Search over strain along [001] under uniaxial stress for a given Fermi velocity of ZrH2 (I4/mmm)

This search varies the strain along [001] under uniaxial stress for ZrH2 (I4/mmm). The target Fermi velocity is 4.929 ×10⁵ m/s, within 0.030 ×10⁵ m/s. Each run is a calculation with PBE in VASP 6.6.1. Runs are possible only at -3.6, -2.4, -1.2 and 0 %.

Start at -2.4 %. The run gives 4.720 ×10⁵ m/s.

Below the target. One point gives no direction. Second run at 0 %: 4.283 ×10⁵ m/s.

A linear estimate from the last two runs gives about -3.5 %. The run is made at -3.6 %, the nearest setting. Result: 4.911 ×10⁵ m/s.

This matches 4.929 ×10⁵ m/s within the tolerance. The search stops after three runs.